# Finding the thickness of a film with (10-10) faces that gives AlP (wurtzite) a chosen minimum direct gap

For AlP (wurtzite), the minimum direct gap is to be brought to 1.820 eV within 0.002 eV by choosing the thickness of a film with (10-10) faces. Runs use PBEsol in VASP 6.6.1. Runs are possible only at 6.7, 10, 13.4 and 16.7 Å.

The search begins at 16.7 Å, which gives 1.817 eV. The first run used the setting at one end of the range, and its value was too low. Only settings on one side remain, so 10 Å is next. It gives 1.841 eV. With the target between the results at 10 Å and 16.7 Å, the run at 13.4 Å comes next and gives 1.821 eV. The result is within the tolerance. The search is complete after three runs.